## Finding a target formation energy among crystals of three elements

Goal: among 9 crystals of three elements, find one with a formation energy of -3.09 eV/atom within 0.10 eV/atom. Each candidate is calculated in turn with MACE-MPA-0+D3(BJ) using MACE.

Known values of the volume per atom, from earlier calculations, for each candidate:

| candidate | volume per atom (Å³) |
|---|---|
| Hf3TiSe8 (P-4m2) | 22.3 |
| GaInSb2 (P3m1) | 31.7 |
| ZnGeO3 (Amm2) | 14.6 |
| ZrHf3Se8 (P-3m1) | 24.1 |
| LuYO3 (R3c) | 14.0 |
| InAgI4 (P2/m) | 34.0 |
| ScAlN2 (P-4m2) | 12.2 |
| NaLiS2 (P3m1) | 18.5 |
| Ti3SiO8 (Immm) | 9.8 |

Earlier results for crystals of three elements show that those with a larger volume per atom mostly have a higher formation energy. This guides the choice. The first candidate is GaInSb2, and its formation energy comes out as -0.07 eV/atom. With the value too high, Ti3SiO8 is tried next for its smaller volume per atom of 9.8 Å³. Result: -3.11 eV/atom. After two runs, Ti3SiO8 gives -3.11 eV/atom, which meets the target of -3.09 eV/atom.